The task is to find, among 13 crystals of space group P3m1, a crystal whose minimum optical phonon frequency is 67.1 cm⁻¹ within 5.0 cm⁻¹. Each candidate is computed in turn with PBE in Quantum ESPRESSO 7.5. The volume per atom of each candidate is known from earlier calculations and is listed in the table below.

| candidate | volume per atom (Å³) |
|---|---|
| YGaN2 | 15.13 |
| InBN2 | 10.68 |
| MgZnSe2 | 25.18 |
| MgCdS2 | 24.60 |
| MgCd2Te3 | 35.74 |
| Cd4SeS3 | 27.05 |
| LiYSO | 17.89 |
| LiSbTeSe | 26.23 |
| MgCd2S3 | 25.10 |
| Cd2HgS3 | 26.42 |
| MgCd2Se3 | 28.85 |
| Al2InSb3 | 32.05 |
| MoSiC2 | 11.74 |

Since earlier results for crystals of space group P3m1 show that a larger volume per atom mostly comes with a lower minimum optical phonon frequency, the volume per atom serves as a guide.

1. Starting with LiSbTeSe, the calculation gives a minimum optical phonon frequency of 58.5 cm⁻¹.
2. To bring the value up, the next candidate has a smaller volume per atom: MgCdS2 (24.60 Å³). It returns 63.8 cm⁻¹.

That result matches the target of 67.1 cm⁻¹, and the search stops after two runs.